Target: a mean nearest-neighbour distance of 2.1664 Å (within 0.0040 Å) for Hf3Nb2WN6 (Cmmm). The pressure is varied and each setting is calculated with PBEsol in VASP 6.6.1. The entries for this crystal cover 0, 5, 10 and 20 GPa and no other settings.

First run: 5 GPa, giving 2.1879 Å.

The current result is too high, and pressure usually brings the atoms closer together. The search therefore moves to 10 GPa. This gives 2.1780 Å.

The last two results, joined by a straight line, point to about 15.9 GPa. At 20 GPa, the nearest setting, the result is 2.1599 Å.

The search ends without a setting that satisfies the tolerance. The results for the neighbours 10 GPa and 20 GPa lie on either side of 2.1664 Å. The better of the two is 20 GPa, at 2.1599 Å. Linear interpolation between them suggests a setting of about 16.4 GPa.